For PdPtSi2 (Pmc2_1), the biaxial strain in the (001) plane is sought at which the mean nearest-neighbour distance equals 2.4477 Å to within 0.0006 Å. The calculations use PBE in CP2K. The runs are restricted to the settings -3, -2, -1 and 0 %. Intermediate values cannot be computed.

The initial run at 0 % gives a value of 2.4499 Å.
It is known that stretching a crystal usually moves its atoms apart. With the current value too high, this points to −2 % as the next setting, which gives 2.4431 Å.
A straight line through the last two runs reaches the target at about −0.6 %. The nearest setting available is −1 %, which gives 2.4477 Å.
This value meets the tolerance, and no further runs are needed.